The aim is to find the share of Al replaced by In at which the lattice parameter c of AlCuO2 (R-3m) reaches 17.23 Å, within 0.03 Å. Calculations with PET-OMAD-S in UPET 0.3.1 are used. Only the settings 0, 33.3, 66.7 and 100 % are accessible to the calculations.

A first run at 0 % gives 16.91 Å.

With the value of the first run too low at the extreme setting, the search can proceed in one direction only. It continues with 66.7 %, giving 17.14 Å.

A straight line through the last two runs reaches the target at about 93 %. The nearest available setting, 100 %, gives 17.29 Å.

The target of 17.23 Å lies between the results for 66.7 % and 100 %, which are neighbouring settings, yet neither result is within tolerance. The search ends without a match. The nearest result, 17.29 Å, comes from 100 %. Linear interpolation places the target at about 87 %.

Summary of all runs in order of execution:

| share replaced (%) | c (Å) |
|---|---|
| 0 | 16.91 |
| 66.7 | 17.14 |
| 100 | 17.29 |